**Search for the biaxial strain in the (001) plane that sets the mean nearest-neighbour distance of MgZnTe2 (P-4m2)**

Using PBE+D3 in CP2K, runs at several settings of the biaxial strain in the (001) plane are made until the mean nearest-neighbour distance of MgZnTe2 (P-4m2) lies within 0.001 Å of 2.700 Å. The available settings are limited to -0.5, 0, +0.5 and +1 %.

We start at 0 %, which gives 2.703 Å.

It is known that stretching a crystal usually moves its atoms apart. With the value so far too high, the search moves to -0.5 %, which yields 2.699 Å.

The result lies within the tolerance, so the search stops here.

Exactly 2.700 Å would require about -0.375 %, as interpolation between the runs shows.